## Search over share of Si replaced by Sn for a chosen volume per atom of Si3Ge3N8 (P-6)

For Si3Ge3N8 (P-6) I look for the share of Si replaced by Sn that brings the volume per atom to 13.54 Å³, give or take 0.20 Å³, using rev-vdW-DF2 in CP2K 2026.2. My calculations are restricted to 0, 33.3, 66.7 and 100 %, so the answer has to come from those runs.

Run 1, at 0 %, gives 11.60 Å³. Result of the first run too low, and that run used the extreme setting at its end of the range. So I can only move one way. 66.7 % gives 13.59 Å³. The result matches the target of 13.54 Å³ closely enough, so I end the search.